Calculations with r2SCAN in VASP 6.6.1 are used to identify which of 15 crystals that contain oxygen reaches a volume per atom of 10.16 Å³, within 0.20 Å³. The candidates are treated one at a time.

The candidates are listed below together with their mean atomic mass, which is known beforehand.

```json
[
  {"candidate": "Nb3VO8", "structure": "Cmmm", "mean atomic mass (u)": 38.14},
  {"candidate": "ZnCdSn4O10", "structure": "Amm2", "mean atomic mass (u)": 50.79},
  {"candidate": "LaYSc2O6", "structure": "Cm", "mean atomic mass (u)": 41.37},
  {"candidate": "La2AlFeO6", "structure": "P4/mmm", "mean atomic mass (u)": 45.66},
  {"candidate": "IrWO5", "structure": "Amm2", "mean atomic mass (u)": 65.15},
  {"candidate": "La2O3", "structure": "P-3m1", "mean atomic mass (u)": 65.16},
  {"candidate": "Lu2SiGeO7", "structure": "Cm", "mean atomic mass (u)": 51.15},
  {"candidate": "Mg2ZnO3", "structure": "P6_3/mmc", "mean atomic mass (u)": 27.00},
  {"candidate": "TaGaO4", "structure": "P2/c", "mean atomic mass (u)": 52.44},
  {"candidate": "ZrNbPb2O6", "structure": "R3m", "mean atomic mass (u)": 69.45},
  {"candidate": "Ti2SiSnO8", "structure": "Pmmm", "mean atomic mass (u)": 30.88},
  {"candidate": "MgZn2CdO4", "structure": "R3m", "mean atomic mass (u)": 41.43},
  {"candidate": "Ta2O5", "structure": "C2/m", "mean atomic mass (u)": 63.13},
  {"candidate": "Nb2VWO8", "structure": "Cmm2", "mean atomic mass (u)": 45.72},
  {"candidate": "In2O3", "structure": "Fdd2", "mean atomic mass (u)": 55.53}
]
```

In crystals that contain oxygen, as earlier calculations show, a higher mean atomic mass mostly coincides with a larger volume per atom. The search takes this tendency as its guide.

For La2O3, the first crystal examined, the result is 16.38 Å³. The result exceeds the target, and the search turns to a lower mean atomic mass. The choice is Ti2SiSnO8, at 30.88 u, which yields 10.29 Å³. The search is complete: Ti2SiSnO8 gives 10.29 Å³, close enough to 10.16 Å³. In total, two runs were needed.